## Which of the crystals that contain gallium has the wanted band gap

Question: which of the 15 crystals that contain gallium reaches a band gap of 3.251 eV, within 0.090 eV? It is answered by calculating one candidate at a time with HSE06+D3(BJ) in VASP. All structures come from an earlier relaxation with PBEsol, a different method. Known in advance is the mean atomic mass of every candidate:

```
candidate        structure  mean atomic mass (u)
Ga2SbP               P-4m2                 73.05
GaIn3Sb4             P-43m                112.65
GaInN2                P3m1                 53.14
GaIn3P4               P3m1                 67.26
Ga2BiAs              P-4m2                105.84
GaSb             CsCl type                 95.74
GaP            zinc blende                 50.35
Al2Ga3InSb6           P3m1                 92.38
GaInCu2O4            P-3m1                 46.95
GaIn2P3              I-4m2                 65.38
Al2Ga2CdHgTe8           C2                109.09
AlGa3As2P2             R3m                 55.99
GaIn2As3                Cc                 87.35
GaN               wurtzite                 41.87
Al2GaAs2P             Imm2                 50.75
```

To choose the next candidate, use the trend seen earlier for crystals that contain gallium: those with a higher mean atomic mass mostly have a smaller band gap. The search begins with GaIn3P4, which gives 1.360 eV. Since the value is too low, the search moves to a lower mean atomic mass. The choice is GaN (41.87 u), which gives 3.241 eV. This is the crystal that was looked for, so the search ends here.